**Crystals of space group I-42m that contain sulfur screened for a wanted reflectance at 589 nm**

The aim was to find, among 8 crystals of space group I-42m that contain sulfur, a crystal with a reflectance at 589 nm of 21.3 % within 0.4 %. Calculations used r2SCAN in VASP, one candidate after another.

The table below lists the band gap of each candidate from earlier calculations.

```
candidate  band gap (eV)
Li2GaInS4            2.6
Cu2HgGeS4            0.3
GaInAu2S4            0.0
ZnCu2GeS4            0.8
Mg2InAgS4            2.2
GaInAg2S4            0.9
GaInCu2S4            0.6
Mg2GaAgS4            2.6
```

We guided the choice by a trend seen in earlier results for crystals of space group I-42m that contain sulfur. Those with a larger band gap mostly show a lower reflectance at 589 nm. For Cu2HgGeS4, the first candidate, the reflectance at 589 nm is 28.8 %. The result exceeds the target. Mg2InAgS4, with its larger band gap of 2.2 eV, gives 17.5 %. The value is too low. The next candidate, GaInAg2S4, has a smaller band gap of 0.9 eV and gives 21.4 %. The result lies within the tolerance. This crystal is the one sought for a target of 21.3 %, found after three runs.